This search asks which of 16 carbon-doped crystals has a maximum gap near the Fermi level of 0.5 eV to within 0.1 eV. Candidates are calculated one by one with r2SCAN, using VASP 6.6.1.

Here are the distances to the site's neighbours of the candidates, from calculations done before.

<table>
<tr><th>candidate</th><th>crystal structure</th><th>defect</th><th>mean distance to neighbours (Å)</th></tr>
<tr><td>AlGa3In2N6</td><td>P3m1</td><td>C-doped, cell of 36 atoms</td><td>1.98</td></tr>
<tr><td>SiO2</td><td>P4_12_12</td><td>C-doped, cell of 48 atoms</td><td>1.39</td></tr>
<tr><td>GaAs</td><td>wurtzite</td><td>C-doped, cell of 36 atoms</td><td>2.04</td></tr>
<tr><td>GaB2N3</td><td>Imm2</td><td>C-doped, cell of 30 atoms</td><td>1.63</td></tr>
<tr><td>InAlN2</td><td>Cm</td><td>C-doped, cell of 36 atoms</td><td>2.10</td></tr>
<tr><td>Si13Ge3</td><td>R3m</td><td>C-doped, cell of 32 atoms</td><td>2.06</td></tr>
<tr><td>Zn4Si3GeN8</td><td>P1</td><td>C-doped, cell of 32 atoms</td><td>1.83</td></tr>
<tr><td>SiGe5N8</td><td>Pm</td><td>C-doped, cell of 28 atoms</td><td>1.88</td></tr>
<tr><td>Sc4InN5</td><td>R-3m</td><td>C-doped, cell of 30 atoms</td><td>2.28</td></tr>
<tr><td>Si2SnN4</td><td>Cc</td><td>C-doped, cell of 28 atoms</td><td>1.84</td></tr>
<tr><td>Si</td><td>C2/m</td><td>C-doped, cell of 32 atoms</td><td>1.99</td></tr>
<tr><td>Li3N</td><td>P6/mmm</td><td>C-doped, cell of 32 atoms</td><td>2.12</td></tr>
<tr><td>ZrBN2Cl</td><td>I-4m2</td><td>C-doped, cell of 25 atoms</td><td>1.45</td></tr>
<tr><td>Hf3N4</td><td>I-43d</td><td>C-doped, cell of 28 atoms</td><td>2.41</td></tr>
<tr><td>Si5GeN8</td><td>R-3m</td><td>C-doped, cell of 28 atoms</td><td>1.93</td></tr>
<tr><td>AlGa5N6</td><td>R3</td><td>C-doped, cell of 48 atoms</td><td>1.96</td></tr>
</table>

For carbon-doped crystals, earlier results suggest that as the distance to the site's neighbours rises, the maximum gap near the Fermi level tends to fall. That helps in choosing which candidate to try. We start with C-doped ZrBN2Cl, which gives 1.4 eV. The result is above the target. Next is C-doped GaB2N3, with a larger distance to the site's neighbours of 1.63 Å, which gives 3.2 eV. With C-doped GaB2N3, we moved away from the target, which the rule of thumb did not predict. The distance to the site's neighbours alone does not decide the outcome. The search continues. Since the value is too high, we move to C-doped Li3N, which has a larger distance to the site's neighbours (2.12 Å). The result is 0.3 eV. A linear estimate from the last two results places the target near a distance to the site's neighbours of 2.09 Å. The closest remaining candidate is C-doped InAlN2, with 2.10 Å. It gives 0.6 eV. The search ends here, since this crystal is the one sought.